# The density of crystals of three elements and the search for a target value

We searched 11 crystals of three elements for one with a density of 5.33 g/cm³, within 0.10 g/cm³. Each candidate was calculated in turn with WC in SIESTA 5.4.2. For each candidate, the table gives the known mean atomic mass.

```
candidate	structure	mean atomic mass (u)
Sr2SiO4	I4/mmm	38.2
YScO3	P2_1/m	36.4
Y2AsBr3	P4/mmm	82.1
GaInSe2	I4/mcm	85.6
ScInN2	R3m	46.9
CdSn2Te3	P-3m1	122.1
SnPb5Te6	C2/m	160.0
Ga3SbAs2	P3m1	80.1
Na4MgCu	I422	30.0
Cs4PF	Pmn2_1	96.9
Sc5Ga2N7	R-3m	33.0
```

For crystals of three elements, earlier results show that the density is mostly higher where the mean atomic mass is higher. The search made use of this. We began with CdSn2Te3, which gives 6.74 g/cm³. The result exceeds the target. GaInSe2, with its lower mean atomic mass of 85.6 u, gives 5.63 g/cm³. A straight line through the last two results points to a mean atomic mass near 75.7 u. The nearest candidate left is Ga3SbAs2 (80.1 u), and it gives 5.28 g/cm³. The result is within the tolerance, so the search ends with this crystal after three runs.